Matching a target density within a set of crystals of space group I-4m2 that contain tellurium

The task: find, among 10 crystals of space group I-4m2 that contain tellurium, one with a density of 3.646 g/cm³, to within 0.100 g/cm³. Each candidate is calculated separately with PBEsol in GPAW.

Each candidate has a known mean atomic mass, as follows:

| candidate | mean atomic mass (u) |
|---|---|
| GeAs2Te2S2 | 77.4 |
| KLiMgTe2 | 65.1 |
| Sc2GeTe2S2 | 68.8 |
| Cd2HgTe3 | 134.7 |
| Zn3Te2Se | 88.4 |
| MgCd2Te2S | 89.4 |
| Hg3TeS2 | 132.2 |
| SnSb2Te4 | 124.7 |
| ZnHg2Te3 | 141.6 |
| In2GeTe4 | 116.1 |

In crystals of space group I-4m2 that contain tellurium, mean atomic mass and density mostly rise together: a higher mean atomic mass goes with a higher density. Earlier results show this, and we use it here.

The search begins with Hg3TeS2, which gives 7.729 g/cm³.

Too high. We move to a lower mean atomic mass and pick KLiMgTe2, whose mean atomic mass is 65.1 u. This gives 3.601 g/cm³.

Result: KLiMgTe2, with 3.601 g/cm³. That meets the target. Runs used: two runs.